Our target is a density of 6.279 g/cm³ for Ti5Mo2C3N4 (Imm2), within 0.030 g/cm³. We vary the biaxial strain in the (100) plane and calculate each setting with PBEsol in VASP 6.6.1. We restrict the search to -3, -1.5, 0, +1.5 and +3 %, since the setup allows runs at these settings only.

The first result is 6.425 g/cm³, at 0 %.
The result so far is too high. Since stretching a crystal usually lowers its density, the search moves to +1.5 %, which gives 6.294 g/cm³.
That meets the tolerance, and the search for 6.279 g/cm³ ends here.